It is to be determined at which share of Hf replaced by Zr the band gap of Hf3SeS5 (single layer) reaches 1.062 eV, within 0.006 eV. This is answered by calculations with PBE in SIESTA 5.4.2. The geometries are those obtained from an earlier relaxation with PBEsol. Calculations can be performed only at 0, 33.3, 66.7 and 100 %.

The initial setting is 100 %, for which the calculation gives 0.937 eV. The first run was made at the extreme setting of the range, and the value obtained there was too low. Only settings on one side remain, so 33.3 % is run next. It gives 1.000 eV. To continue the change that moved the value toward the target, the next run is placed at 0 %. The result is 1.061 eV. The target is thereby met within the tolerance, so no further runs are made.